Among 15 crystals of space group P4/mmm, we look for one with a density of 7.0 g/cm³ ± 0.3 g/cm³. Candidates are calculated one by one with PBEsol in the unnamed code.

The following table gives the mean atomic mass, already known, for each candidate.

```
candidate,mean atomic mass (u)
Mg2ZrTiO6,28
NbMo3,95
LaMg7,39
Hf2SnPb3O9,83
TiCdCo6C2,54
MgZr2P3Cl,48
BaSrHf2O6,68
AlInSe2,75
TiCu,56
NiSiGe,53
NbWGe4,95
Pt2B,134
MnMo,75
Ti2AlCu,47
Mg2ZrHfO6,41
```

Earlier calculations on crystals of space group P4/mmm show mean atomic masses and densities rising mostly together: a higher mean atomic mass tends to come with a higher density. The search relies on this.

The first calculation, for NbWGe4, gives a density of 10.2 g/cm³. Since the value exceeds the target, we pick BaSrHf2O6, with a lower mean atomic mass of 68 u. Its result is 8.0 g/cm³. Drawing a straight line through the last two points gives a mean atomic mass of about 56 u for the target. TiCu, with 56 u, is the nearest remaining candidate and gives 6.8 g/cm³. That matches the target of 7.0 g/cm³, and the search among the crystals stops here.